## Finding the pressure at which NaInB2C2 (P-3m1) reaches a given lattice parameter c

Which pressure gives NaInB2C2 (P-3m1) a lattice parameter c of 9.44 Å, to within 0.01 Å? Calculations with PBEsol in VASP 6.6.1 are used to find out. Consider only 0, 1.5, 3 and 6 GPa, since runs at any other setting are not possible here.

The run at 6 GPa returns 9.14 Å. With the value too low, the next setting is chosen on the side indicated by the fact that pressure usually shortens the lattice parameters. This is 1.5 GPa, and the result is 9.36 Å. The line through the two most recent results meets the target at roughly -0.1 GPa. Rounded to an available setting, this is 0 GPa, giving 9.44 Å. The value 9.44 Å at 0 GPa satisfies the condition. The search ends after three runs.